The aim is to find the pressure at which the mean nearest-neighbour distance of MgF2 (rutile) reaches 1.9165 Å within 0.0030 Å. Each run uses LDA in SIESTA. Only the settings 0, 3, 6 and 9 GPa are available for calculation.

Run 1 is at 9 GPa and gives 1.9106 Å.
The search has so far given a value that is too low. We used the fact that pressure usually brings the atoms closer together to choose the next setting. That setting is 3 GPa. The result is 1.9449 Å.
The target lies between the results at 3 GPa and 9 GPa. The next run is at 6 GPa, between the two, and gives 1.9267 Å.
The search ends without a setting that meets the tolerance. The two neighbouring settings 6 GPa and 9 GPa bracket the target of 1.9165 Å. Their results both lie outside the tolerance. The closest result is 1.9106 Å, obtained with 9 GPa. Interpolating linearly between them gives about 7.9 GPa.